Question: which of 11 crystals that contain lead has a band gap of 3.5 eV, within 0.1 eV? We calculate the band gap with HSE06 in VASP 6.6.1, one candidate at a time. Before these calculations, the structures had been relaxed with r2SCAN. Each candidate with its mean atomic mass, which we already have:

```
candidate   structure  mean atomic mass (u)
Pb6Te2SeS3       C2/m                 139.5
ZnPbSe2        P4/mmm                 107.6
BaPbPI           Pmm2                 125.6
CaZr2PbO6      P4/mmm                  52.6
Ti2SnPb3O9       P4mm                  65.3
Hg3Pb3Te5S       Pmmm                 157.8
BaTi2PbO6      P4/mmm                  53.6
MgPbSeS          Pmm2                  85.6
CdPb3Te4         Imma                 155.6
Zr5CdPb3     P6_3/mcm                 132.2
CoWPb2O6        Fm-3m                  75.3
```

Among crystals that contain lead, a higher mean atomic mass has mostly gone with a smaller band gap in earlier results, so the search uses that.

Starting with ZnPbSe2, we get a band gap of 0.0 eV. Since that is too low, we pick a crystal with a lower mean atomic mass, namely CaZr2PbO6 at 52.6 u. It gives 4.1 eV. On a straight line through the last two points, the target needs a mean atomic mass of roughly 60.6 u. Nearest among those left: Ti2SnPb3O9, at 65.3 u. It gives 2.9 eV. Join the last two results with a straight line and the target falls at a mean atomic mass near 58.9 u. We take BaTi2PbO6 (P4/mmm), with 53.6 u, and get 3.1 eV. After four runs, the search ends without a match. The rule behind the search, together with the results, puts the mean atomic mass of the wanted crystal between 52.6 u and 53.6 u, and no candidate we have not yet tried lies in that interval. The nearest result was for BaTi2PbO6 (P4/mmm), with 3.1 eV.